We searched for the thickness of a film with (110) faces at which the ionisation energy of GaP (zinc blende) equals 5.304 eV to within 0.003 eV. All runs used PBEsol as implemented in the unnamed plane-wave code. Calculations are available only at 3.8, 9.6, 15.4 and 21.1 Å.

The starting point was 9.6 Å, which gave 5.326 eV. The value was too high, but one run cannot show the direction. We therefore ran a second calculation at 3.8 Å and obtained 5.588 eV. The direction of the last step was wrong. A run on the other side, at 15.4 Å, gave 5.303 eV. This meets the tolerance. In total, the search required three runs.